# Finding the biaxial strain in the (0001) plane that gives ScAlN2 (R-3m) the maximum zone-centre phonon frequency without LO shift we want

Which biaxial strain in the (0001) plane gives ScAlN2 (R-3m) a maximum zone-centre phonon frequency without LO shift of 661 cm⁻¹, to within 2 cm⁻¹? We find out by calculating with PBEsol in VASP. Here the calculations cover -1.6, -0.8, 0, +0.8 and +1.6 % and no other settings.

Running first at 0 %, we get 680 cm⁻¹.

We need a lower value but can't tell the direction from one run, so we check -0.8 %. It gives 691 cm⁻¹.

A straight line through our last two results says about +1.38 %. We pick +1.6 %, the setting nearest to it, and get 660 cm⁻¹.

That is within the tolerance, so we stop here after three runs.